The strain along [1-100] under uniaxial stress is adjusted until the transverse strain of Ni (hcp) lies within 0.050 % of −0.270 %. Each run uses MACE-MPA-0 as implemented in MACE 0.3.16. The calculations are available only at the following settings: -1.6, -0.8, +0.8 and +1.6 %.

The first run, at −0.8 %, gives 0.252 %. It is known that a crystal that is stretched in one direction usually shrinks across it. With the current value too high, this fixes the side on which the next setting lies. The run at +1.6 % gave −0.480 %. A straight line through the last two runs reaches the target at about +0.91 %. The nearest available setting is +0.8 %, which gives −0.244 %. The result meets the target of −0.270 % within the tolerance. No further run is needed, and the search ends after three runs.